Which pressure gives ZrTiO4 (P-4m2) a maximum zone-centre phonon frequency without LO shift of 679 cm⁻¹? We accept results within 2 cm⁻¹. The calculations use Quantum ESPRESSO with PBEsol. The available settings are 0, 3, 6 and 12 GPa. Runs at any other setting are not possible.

At 0 GPa, the first run gives 672 cm⁻¹. The first run already sat at an end of the range and came out too low. So the search can only move in one direction. We try 3 GPa next. It gives 683 cm⁻¹. We end with the pair 0 GPa and 3 GPa. They are neighbours, and their results lie on either side of 679 cm⁻¹. Neither is within the tolerance. The closer one is 3 GPa, at 683 cm⁻¹. Along a straight line between the two results, the target would be reached at about 1.9 GPa.